Which biaxial strain in the (110) plane gives Al2NiRu (P4/mmm) a Fermi velocity of 5.266 ×10⁵ m/s, within 0.009 ×10⁵ m/s? Calculations with PBEsol, carried out in Quantum ESPRESSO 7.5, settle this. Calculations are available only at -1, 0, +1 and +2 %.

At 0 %, the first calculation gives 5.330 ×10⁵ m/s. Since the value is too high and one run gives no trend, a further run follows at +1 %. It gives 5.267 ×10⁵ m/s. The target of 5.266 ×10⁵ m/s is thus met within the tolerance. The search ends after two runs.